Tuning the maximum zone-centre phonon frequency without LO shift of TiSi (Cmmm) by biaxial strain in the (010) plane

Which biaxial strain in the (010) plane gives TiSi (Cmmm) a maximum zone-centre phonon frequency without LO shift of 349 cm⁻¹, within 1 cm⁻¹? Runs with optB86b-vdW in VASP settle it. No setting other than -1, -0.5, 0, +0.5 and +1 % can be run.

A first calculation at 0 % yields 359 cm⁻¹. The result is above the target, and the direction to move is not yet known. A run at +0.5 % gives 354 cm⁻¹.

The linear estimate from the last two runs is about +1.00 %, so the next run is at +1 %, the closest available setting: 349 cm⁻¹. The result is close enough to 349 cm⁻¹, and the search ends here.